Calculations with PET-OMAD-S in UPET were made, one candidate at a time, to find which of 10 crystals that contain germanium had a mean nearest-neighbour distance of 3.0527 Å within 0.0300 Å.

Each candidate's mean atomic mass, known beforehand, is given in the table below.

```
candidate	mean atomic mass (u)
CdSiGeSnO7 (P1)	40
GeSb (CsCl type)	97
Ge2SnPb2C (I-4m2)	115
Zr2TiGeO8 (Cm)	36
VWSi2Ge2 (P4/mmm)	73
Co2Pt2Si3Ge (Pm)	83
SiGe5N8 (Pm)	36
Si3Ge (P3m1)	39
HfTiGe2 (Pmn2_1)	93
ZnGeAsP (R3m)	61
```

The candidates were ordered using earlier results for crystals that contain germanium: in those, a higher mean atomic mass mostly meant a larger mean nearest-neighbour distance.

Co2Pt2Si3Ge came first and gave a mean nearest-neighbour distance of 2.3204 Å.

This was too low, so a crystal with a higher mean atomic mass came next: GeSb, whose mean atomic mass was 97 u. It gave 3.0647 Å.

This one fell within the tolerance and was taken as the result of the search for 3.0527 Å.